Finding the biaxial strain in the (0001) plane that gives WC (R3m) a chosen mean nearest-neighbour distance

This section describes a search: at which biaxial strain in the (0001) plane does the mean nearest-neighbour distance of WC (R3m) come to 2.164 Å, within 0.001 Å? The calculations were done with rev-vdW-DF2, using VASP. We can run the calculation at -3.6, -2.4, -1.2 and 0 %, and at no other setting.

Our starting point is 0 %, which gives 2.188 Å.

The result so far is too high, and stretching a crystal usually moves its atoms apart. On that basis the search continues with −1.2 %, which returns 2.180 Å.

A linear estimate from the last two runs puts the target near −3.6 %. We run at −3.6 %, the closest setting available, and get 2.164 Å.

Since this is within the tolerance, we stop here.

The following table gathers the runs described so far, in the sequence in which they were made.

```
strain (%)	mean nearest-neighbour distance (Å)
0	2.188
-1.2	2.180
-3.6	2.164
```